# Effect of biaxial strain in the (10-10) plane on the band gap of AlN (wurtzite), with a target value in view

The aim is to find the biaxial strain in the (10-10) plane at which AlN (wurtzite) has a band gap of 4.04 eV, to within 0.04 eV. I use PW91 in PySCF. Structures had been relaxed with PBEsol prior to these runs. Runs are available at 0, +1, +2 and +3 % and at no other settings.

My first run is at +2 %. It gives 4.12 eV.

The value is above the target. To find the direction, I run a second point at +1 %, which gives 4.23 eV.

The linear estimate from the last two runs is about +2.7 %. I run the closest setting, +3 %, and get 3.90 eV.

I found no setting that works. The target of 4.04 eV lies between the results for +2 % and +3 %, which are neighbours in the list, yet both miss the tolerance. Closest: +2 %, with 4.12 eV. Linear interpolation puts the target near +2.4 %.